### How we picked a crystal by its minimum direct gap from crystals of three elements

We had 11 crystals of three elements and wanted one with a minimum direct gap of 3.86 eV, give or take 0.10 eV. Each candidate took its own MS2 calculation in GPAW 26.7.0, one after the other. Here is the volume per atom for each candidate, as known from earlier calculations.

| candidate | structure | volume per atom (Å³) |
|---|---|---|
| LiLuO2 | I4_1/amd | 11.74 |
| Si3Ge4Sn | Amm2 | 22.98 |
| CsK2Bi | Heusler | 42.63 |
| Ge4TeSe3 | R3m | 23.20 |
| CaHfO3 | cubic perovskite | 13.64 |
| Al2GaAs3 | P3m1 | 22.96 |
| ScAl3N4 | P-43m | 11.43 |
| ScAuSi | half-Heusler | 19.40 |
| HfNiSn | half-Heusler | 18.31 |
| LiGaC | P6_3/mmc | 12.50 |
| NbRhSn | half-Heusler | 19.28 |

The choice was guided by earlier results for crystals of three elements, where those with a larger volume per atom mostly had a smaller minimum direct gap.

We picked NbRhSn to start with, and it came out at 1.10 eV.

It was too low, so we went for a crystal with a smaller volume per atom. That was ScAl3N4, at 11.43 Å³, and it came out at 3.91 eV.

So this crystal was the one, and the search ended.